Search over pressure for a target minimum direct gap of FeC5O5 (C2/c)

At which pressure does FeC5O5 (C2/c) reach a minimum direct gap of 3.69 eV, within 0.01 eV? This is determined by calculations with r2SCAN+D3(BJ) in VASP 6.6.1. Calculations are available only at 0, 1.5, 3 and 6 GPa.

The first run, at 0 GPa, gives 3.82 eV.

3 GPa is run second. The first run used an extreme setting and gave too high a value, which leaves only settings on one side. The value for 3 GPa is 3.69 eV.

The result matches 3.69 eV within the tolerance. The search ends after two runs.